### Determination of the biaxial strain in the (100) plane at which ZrSiO4 (I4_1/amd) attains a specified minimum direct gap

The biaxial strain in the (100) plane at which the minimum direct gap of ZrSiO4 (I4_1/amd) reaches 4.799 eV, within 0.010 eV, is sought. It is determined by calculations with PBE in Quantum ESPRESSO 7.5. Calculations are available only at the settings -1.5, 0, +1.5 and +3 %.

At -1.5 %, a value of 4.907 eV is obtained. At the outermost setting used in the first run, the value came out too high, which leaves only the settings on one side. Of these, +1.5 % is taken next and gives 4.709 eV.

On a straight line through the last two results the target lies near +0.1 %. This is approximated by 0 %, which gives 4.804 eV. With this result inside the tolerance, the search is complete after three runs.